Which of 10 films with (110) faces that contain palladium has a net spin moment per atom of 1.159 μB, within 0.030 μB? Net spin moment per atom is calculated one candidate at a time with r2SCAN in the unnamed plane-wave code. All structures had been relaxed with PBEsol before these calculations. Density of states near the Fermi level for each candidate, from earlier calculations:

```
candidate           crystal structure                    film  DOS within 0.2 eV of the Fermi level (states/eV per atom)
Ni5Pd3Pt2(110)                      –  9 Å, Pt at the surface                                                       1.14
Mn2FeCuPd2Si2(110)                  –  8 Å, Cu at the surface                                                       0.40
Ni3Pd(110)                       Pmmm                   8.3 Å                                                       1.09
NiCuPd2(110)                        –  8 Å, Cu at the surface                                                       0.95
Mn2FeCoPd2Si2(110)                  –  8 Å, Co at the surface                                                       0.41
CoNiPd2(110)                     Pmm2                   6.4 Å                                                       0.89
CoPd(110)                        Pmmm                   6.4 Å                                                       0.78
Ni5Pd3Ru2(110)                      –  9 Å, Ru at the surface                                                       0.98
Ni5Cu2Pd3(110)                      –  9 Å, Cu at the surface                                                       1.12
NiPd(110)                      P4/mmm                   5.7 Å                                                       1.18
```

The choice is guided by earlier results for films with (110) faces that contain palladium: where the density of states near the Fermi level is higher, the net spin moment per atom is mostly smaller.

First candidate: Ni5Cu2Pd3(110), net spin moment per atom 0.505 μB.

The result is too low, so Mn2FeCuPd2Si2(110) follows, its density of states near the Fermi level lower at 0.40 states/eV per atom. Result 1.218 μB.

Linear estimate from the last two results: density of states near the Fermi level about 0.46 states/eV per atom. Closest remaining is Mn2FeCoPd2Si2(110), at 0.41 states/eV per atom, giving 1.348 μB.

Contrary to the guide, Mn2FeCoPd2Si2(110) is further off. Density of states near the Fermi level alone does not set the result. Continuing. To bring the result down, CoNiPd2(110) was tried, having a higher density of states near the Fermi level of 0.89 states/eV per atom. It gives 0.926 μB.

The value lies below the target, and a candidate with a lower density of states near the Fermi level is taken: CoPd(110) (0.78 states/eV per atom), which gives 1.177 μB.

This is the crystal sought, found after five runs.